Which of 10 films with (001) faces has a surface energy of 0.331 J/m², to within 0.060 J/m²? To find out, the surface energy is calculated for one candidate at a time with SevenNet-0 in SevenNet. Previous calculations supply the mean nearest-neighbour distance of all the candidates, gathered in the table below.

| candidate | crystal structure | film | mean nearest-neighbour distance (Å) |
|---|---|---|---|
| WMo2Si6(001) | C222 | 19.9 Å | 2.5348 |
| TiGeO4(001) | P2_1/c | 7.4 Å | 1.8637 |
| Pd(001) | Fd-3m | 8.4 Å | 2.6231 |
| Hf3C2N(001) | Immm | 19.4 Å | 2.2650 |
| ThB12(001) | Fm-3m | 7.6 Å | 1.7295 |
| RuTe2(001) | Pa-3 | 9.6 Å | 2.5978 |
| PbTe(001) | rock salt | 9.7 Å | 3.1824 |
| CoRh(001) | C2/m | 15.8 Å | 2.4998 |
| PdSb2(001) | Pa-3 | 6.6 Å | 2.6590 |
| MoSiGe(001) | Cmcm | 4.6 Å | 2.4912 |

Earlier results for films with (001) faces show that those with a larger mean nearest-neighbour distance mostly have a lower surface energy, which helps to guide the choice.

1. Beginning with WMo2Si6(001), we obtain a surface energy of 0.938 J/m².
2. Too high, so we turn to a larger mean nearest-neighbour distance, choosing PdSb2(001) (2.6590 Å), which gives 0.336 J/m².

That settles it: this is the crystal that meets the target of 0.331 J/m².